Which of 16 crystals of space group P3m1 that contain sulfur has a band gap of 1.11 eV, within 0.05 eV? We calculate the band gap for one candidate at a time with r2SCAN+D4 in VASP. Before these calculations, each structure was relaxed with PBE+D3(BJ).

We already have the mean atomic mass for all candidates. The table lists it.

```
candidate    mean atomic mass (u)
Ga3InSe2S2                     68
Al4TeSe2S                      53
Ga3InSe3S                      74
In4TeSe2S                      97
AlBiS3                         66
AlGaTl2Se3S                    97
Al8Te3Se3S2                    56
Al2Tl2Se3S                     91
Al4Te2SeS                      59
Ga2Tl2Se3S                    102
BiSbS2                         99
Ga2SeS                         63
Al2Ga2Se3S                     58
In4TeSeS2                      91
Ga2In2Se3S                     80
Al4Se3S                        47
```

For crystals of space group P3m1 that contain sulfur, earlier results show that a higher mean atomic mass mostly goes with a smaller band gap. This guides the choice.

The first calculation, for AlBiS3, gives a band gap of 1.86 eV. We need to come down, so we choose Al2Tl2Se3S, whose mean atomic mass is higher, at 91 u. This gives 1.09 eV. This crystal fits. No further candidate is needed.